The question is at which share of N replaced by C the density of states near the Fermi level of TaWN2 (Pmm2) reaches 0.368 states/eV per atom, within 0.004 states/eV per atom. Calculations with PBE in the unnamed plane-wave code are used to answer it. Runs can be carried out at 0, 4.17, 8.33 and 16.67 %, and at no other setting.

The first setting tried is 16.67 %. It gives 0.315 states/eV per atom. The opening run, at an outermost setting, returned a value below the target. All remaining candidates lie on one side of it. The search continues with 8.33 %, which gives 0.358 states/eV per atom. Since the last step fell short, the setting is pushed further to 4.17 %. The result is 0.369 states/eV per atom. This result is within the tolerance. No further run is needed.